### The transverse speed of sound of crystals that contain nickel and the closest match to a target

Of 13 crystals that contain nickel, one is sought whose transverse speed of sound comes to 3.52 km/s, within 0.04 km/s. Each candidate is calculated in turn with PBEsol in the unnamed plane-wave code.

The table lists the known mean atomic mass of every candidate.

<table>
<tr><th>candidate</th><th>structure</th><th>mean atomic mass (u)</th></tr>
<tr><td>ZrNi2Sn</td><td>P6_3/mmc</td><td>82</td></tr>
<tr><td>Al5Ni</td><td>C2/m</td><td>32</td></tr>
<tr><td>CaCoNiSi2</td><td>I-4m2</td><td>43</td></tr>
<tr><td>FeCo8Ni3</td><td>P-31m</td><td>59</td></tr>
<tr><td>HfNiSi4</td><td>R-3m</td><td>58</td></tr>
<tr><td>TiNiGe</td><td>half-Heusler</td><td>60</td></tr>
<tr><td>InNi6Sn</td><td>P-6m2</td><td>73</td></tr>
<tr><td>NiMoSi</td><td>half-Heusler</td><td>61</td></tr>
<tr><td>Mn2ZnNi</td><td>P4/mmm</td><td>58</td></tr>
<tr><td>NbAlNiRu</td><td>P4mm</td><td>70</td></tr>
<tr><td>NiPt3W</td><td>Cm</td><td>166</td></tr>
<tr><td>Nb5VNi2</td><td>P-4m2</td><td>79</td></tr>
<tr><td>In3CoNi2</td><td>Cmmm</td><td>87</td></tr>
</table>

Earlier results for crystals that contain nickel show that those with a higher mean atomic mass mostly have a lower transverse speed of sound. This guides the choice among the candidates.

1. The first candidate is InNi6Sn, with a transverse speed of sound of 2.70 km/s.
2. This is too low, so the next candidate has a lower mean atomic mass: Al5Ni, at 32 u. It gives 3.51 km/s.

This is the crystal that was looked for, and the search stops here.